The aim is to find a crystal among 14 films that contain palladium whose net spin moment per atom is 0.572 μB, accurate to 0.050 μB. Candidates are run one at a time with PBEsol in VASP 6.6.1. The density of states near the Fermi level of each candidate is already known from earlier calculations and is listed below.

<table>
<tr><th>candidate</th><th>crystal structure</th><th>film</th><th>DOS within 0.2 eV of the Fermi level (states/eV per atom)</th></tr>
<tr><td>Co3Pd2(001)</td><td>C2/m</td><td>4.1 Å</td><td>1.4</td></tr>
<tr><td>Ni2Au5Pd3(001)</td><td>–</td><td>12 Å, Ni at the surface</td><td>1.1</td></tr>
<tr><td>FeCo2Pd2(100)</td><td>C2/m</td><td>10.9 Å</td><td>1.0</td></tr>
<tr><td>Ni2Pd(010)</td><td>Immm</td><td>7.0 Å</td><td>1.7</td></tr>
<tr><td>Fe2PdPt(110)</td><td>Pmmm</td><td>6.5 Å</td><td>0.9</td></tr>
<tr><td>CrPdSbAs(10-10)</td><td>–</td><td>7 Å, As at the surface</td><td>0.6</td></tr>
<tr><td>Co2PdIr(001)</td><td>–</td><td>9 Å, Ir at the surface</td><td>1.4</td></tr>
<tr><td>CoPd(11-20)</td><td>WC type</td><td>9.3 Å</td><td>1.3</td></tr>
<tr><td>Co3PdPt2(110)</td><td>–</td><td>11 Å, Pd at the surface</td><td>1.3</td></tr>
<tr><td>Mn2NiPd(110)</td><td>P4/mmm</td><td>8.1 Å</td><td>0.6</td></tr>
<tr><td>Fe2Pd7(311)</td><td>–</td><td>10 Å, Fe at the surface</td><td>1.1</td></tr>
<tr><td>FeNi2Pd(100)</td><td>I4/mmm</td><td>7.3 Å</td><td>1.1</td></tr>
<tr><td>Ni3Pd2(001)</td><td>Immm</td><td>19.9 Å</td><td>1.7</td></tr>
<tr><td>Mn2AgPdAs2(001)</td><td>P-4m2</td><td>19.5 Å</td><td>0.5</td></tr>
</table>

Previous results for films that contain palladium point to a trend: a higher density of states near the Fermi level mostly comes with a smaller net spin moment per atom. The search follows this trend. The first candidate is Mn2NiPd(110), and its net spin moment per atom comes out as 2.178 μB. This is above the target, so we move to a crystal with a higher density of states near the Fermi level, namely Ni3Pd2(001) (1.7 states/eV per atom), which gives 0.557 μB. The target is reached with Ni3Pd2(001), at 0.557 μB. The search took two runs.